The question is which of 9 crystals of four elements has an effective electron mass within 0.010 mₑ of 0.485 mₑ. Calculations with PBEsol in CP2K are made for one candidate after another.

Earlier calculations provide the minimum direct gap of the candidates. The following table summarises them.

```
candidate            minimum direct gap (eV)
Ti2Ge3SnO9 (P4/mmm)                    2.026
KYHf2O6 (P4/mmm)                       3.407
YGa4BN6 (P3m1)                         1.724
Lu4HfSe4O4 (C2/m)                      0.970
Zn4SiSnO8 (F-43m)                      1.182
SrZn2AsP (P3m1)                        0.427
SrSnPCl (R3m)                          1.213
LuSc2AlO6 (P-6m2)                      3.483
LaHf2CuO6 (P4/mmm)                     1.107
```

The choice of candidates rests on earlier results for crystals of four elements. In these, the effective electron mass is mostly larger where the minimum direct gap is larger.

Zn4SiSnO8 is calculated first. The result is 0.230 mₑ. Since the result is too low, LuSc2AlO6 is chosen next for its larger minimum direct gap of 3.483 eV. It yields 0.588 mₑ. Since the result lies above the target, a crystal with a smaller minimum direct gap is taken next: KYHf2O6, at 3.407 eV, which gives 0.490 mₑ. The result meets the target of 0.485 mₑ within the tolerance. This crystal is the one sought, and the search ends after three runs.